Target: an effective electron mass of 0.282 mₑ, within 0.010 mₑ. Candidates: 8 crystals of four elements. Method: TPSS in VASP, one candidate per run. All geometries had been optimized with PBEsol before this work.

Earlier calculations give the band gap of each candidate:

```
candidate	structure	band gap (eV)
Mg6Zn2Te7Se	Imm2	0.8
Mg2GeH2O5	Imm2	4.0
Mg2SiH2O5	Imm2	4.7
Al3Ga2InP6	P31m	1.6
Mg2SnH2O5	Imm2	2.6
AlGa3In2N6	P31m	1.2
YSc2AlO6	P-6m2	3.8
Mg3Hg2SeS4	R3m	0.4
```

The choice follows a trend from earlier results for crystals of four elements: where the band gap is larger, the effective electron mass is mostly larger.

A first calculation, for YSc2AlO6, gives 0.633 mₑ. Too high, so a crystal with a smaller band gap is tried: Mg6Zn2Te7Se, at 0.8 eV, which gives 0.286 mₑ. The result is close enough to 0.282 mₑ, so this is the crystal looked for.